Dependence of the density of Ca2SiO4 (I4/mmm) on pressure

The target is a density of 4.30 g/cm³ for Ca2SiO4 (I4/mmm), within 0.02 g/cm³. The corresponding pressure is located by a sequence of LDA calculations in SIESTA. Runs can be performed at 0, 4, 8 and 16 GPa and at no other settings.

The first run, at 0 GPa, gives 3.98 g/cm³.
The current value is too low. It is known that pressure raises the density. The search therefore moves to 8 GPa, which yields 4.14 g/cm³.
From a linear estimate based on the last two runs, the target lies at about 16.0 GPa. The next run is therefore made at 16 GPa, the nearest available setting, and gives 4.29 g/cm³.
Since this is within the tolerance, the search terminates here, having required three runs.